Searching films that contain tellurium for a given electron affinity

Which of 14 films that contain tellurium has an electron affinity of 3.6 eV, within 0.1 eV? I calculate the electron affinity with r2SCAN in GPAW, one candidate at a time.

The table below lists the band gap of each candidate, taken from earlier calculations.

| candidate | crystal structure | film | band gap (eV) |
|---|---|---|---|
| Cu2GeTeS2(100) | Imm2 | 3.9 Å | 0.66 |
| K2Te(111) | antifluorite | 9.5 Å | 2.57 |
| Cd4TeSeS2(010) | Cm | 10.7 Å | 1.78 |
| SnPbTe2(110) | P4/mmm | 9.5 Å | 0.45 |
| ZnCdTe2(11-20) | P3m1 | 4.4 Å | 2.87 |
| MgCdTe2(11-20) | P3m1 | 6.9 Å | 2.63 |
| Sn3TeSeS(11-20) | P3m1 | 4.2 Å | 1.33 |
| Cd2TeSe(110) | Pmn2_1 | 8.0 Å | 1.30 |
| MgCd2Te2Se(010) | Cm | 9.0 Å | 2.25 |
| Hg2TeSe(11-20) | R3m | 9.1 Å | 0.93 |
| Na2TeO3(100) | Pma2 | 5.3 Å | 3.15 |
| Pb4Te2SeS(010) | C2/m | 6.6 Å | 0.17 |
| GeSnTeSe(11-20) | R3m | 10.5 Å | 0.68 |
| SnPbTeSe(100) | P4/nmm | 8.8 Å | 0.77 |

In earlier results for films that contain tellurium, the band gap and the electron affinity mostly move in opposite directions: a larger band gap usually means a smaller electron affinity. I let this guide the search. The first candidate is SnPbTe2(110), and its electron affinity comes out as 3.8 eV. This is too high, so I take a crystal with a larger band gap next: Cu2GeTeS2(100), whose band gap is 0.66 eV. It gives 4.2 eV. The rule of thumb fails for Cu2GeTeS2(100), whose result moved away from the target. Clearly band gap does not decide everything. I continue. I need a lower value, so I go to a crystal with a larger band gap. For Cd2TeSe(110), with 1.30 eV, I get 4.3 eV. Against the rule of thumb, Cd2TeSe(110) takes me further from the target. The band gap alone does not decide the result, and I go on. Since the value is too high, I move to Cd4TeSeS2(010), whose band gap is larger at 1.78 eV. The result is 4.1 eV. From a linear estimate through the last two results, I expect the target near a band gap of 2.98 eV. The closest remaining candidate is ZnCdTe2(11-20), at 2.87 eV. It yields 3.0 eV. I draw a straight line through the last two points and read off a band gap of about 2.28 eV. Among those left, MgCd2Te2Se(010) (2.25 eV) is nearest, and I get 3.7 eV. With this result I have found the crystal I was looking for.